**Which of the crystals of space group P4/mmm has the wanted maximum instantaneous d-shell moment?**

Task: among 12 crystals of space group P4/mmm, find one with a maximum instantaneous d-shell moment of 1.04 μB, within 0.10 μB. Each candidate is calculated separately with PBEsol+DMFT in w2dynamics 1.1.5 on the bands of Quantum ESPRESSO 7.5. The crystal structures were relaxed beforehand with PBEsol, a different method from the one used for these values. DMFT describes the paramagnet at 600 K. Before starting, look at the maximum lasting d-shell moment of the candidates, which earlier calculations provide:

```
candidate,max. lasting moment of a d shell (μB)
Mn3GaCo4,3.295
Fe6NiGe,2.087
MnFe3,1.794
SrCrO2,3.771
NbV3,0.423
CrPdPt2,3.521
Sc2AlCo,0.444
GaCo4Ni3,0.861
Co2NiIr,0.731
NiPt,0.313
NiAg,0.437
FePt,2.542
```

To pick the next candidate, we use a trend seen in earlier results for crystals of space group P4/mmm: a larger maximum lasting d-shell moment mostly comes with a larger maximum instantaneous d-shell moment. First, Sc2AlCo is calculated, giving 1.49 μB. The result is too high, so the search moves to a smaller maximum lasting d-shell moment. For NiPt, with 0.313 μB, the value is 1.06 μB. This crystal matches the target of 1.04 μB within the tolerance, so it is the one we were looking for.